## The mean nearest-neighbour distance of Sr3HfTiO7 (I4mm) as a function of strain along [001] under uniaxial stress

Calculations with MACE-MPA-0 in MACE were used to determine the strain along [001] under uniaxial stress for which Sr3HfTiO7 (I4mm) reaches a mean nearest-neighbour distance of 2.1372 Å, within 0.0010 Å. Calculations are available only at -1.5, -0.75, 0, +0.75 and +1.5 %, so the answer is limited to these settings.

Starting at +0.75 %, we obtain 2.1551 Å. So far the result is too high. Because stretching a crystal usually moves its atoms apart, the search continued with -0.75 % and obtained 2.1428 Å.

A linear estimate from the last two runs points to about -1.43 %. We used -1.5 %, as near to this as possible, and found 2.1370 Å. The result falls within the tolerance, so no further runs are needed. In total the search took three runs.